## The minimum direct gap of crystals of three elements: looking for a target value

The question in this section is which of 13 crystals of three elements has a minimum direct gap of 3.532 eV, to within 0.100 eV. The minimum direct gap was calculated one candidate at a time with r2SCAN in VASP 6.6.1.

Earlier calculations give the mean nearest-neighbour distance for every candidate, as shown in the following table.

| candidate | structure | mean nearest-neighbour distance (Å) |
|---|---|---|
| Al5Sb3Te3 | Pmm2 | 2.63 |
| ZrHf3O8 | Pmmm | 2.18 |
| Cs2PtBr6 | Fm-3m | 2.79 |
| Ba4Nb2O9 | P-3m1 | 2.17 |
| KNaO | half-Heusler | 2.60 |
| CsGeI3 | P4/mbm | 3.20 |
| Zr2As2S | P-3m1 | 2.64 |
| HfSnS4 | P-4m2 | 2.55 |
| HfTi3O8 | C222 | 1.94 |
| LuAl3O6 | R3 | 1.90 |
| CaCu2S2 | I4/mmm | 2.52 |
| ZnCd5Se6 | C2/m | 2.68 |
| BeSnP2 | I-42d | 2.28 |

Previous results indicate that, for crystals of three elements, those with a larger mean nearest-neighbour distance tend to have a smaller minimum direct gap. I used this to select the candidates.

1. For the first candidate, Al5Sb3Te3, the minimum direct gap is 1.257 eV.
2. As this is too low, a crystal with a smaller mean nearest-neighbour distance was needed, and Ba4Nb2O9, at 2.17 Å, gives 3.521 eV.

This lies close enough to the target of 3.532 eV, so the search ended with this crystal after two runs.